Calculations with PET-OMAD-S, run in UPET, were used to find the share of In replaced by Ga that brings the volume per atom of InSb (zinc blende) to 33.1 Å³, allowing a deviation of 0.3 Å³. For this question the available runs cover 0, 25, 50, 75 and 100 % only.

At 75 %, the starting point, the calculation yields 30.0 Å³. The value lies below the target. With only one point it is unclear in which direction to move, so the next run is at 50 %. It gives 31.5 Å³.

A straight line through the last two runs reaches the target at about 23 %. The nearest available setting is 25 %, which gives 33.0 Å³. The value is close enough to the target of 33.1 Å³, which ends the search after three runs.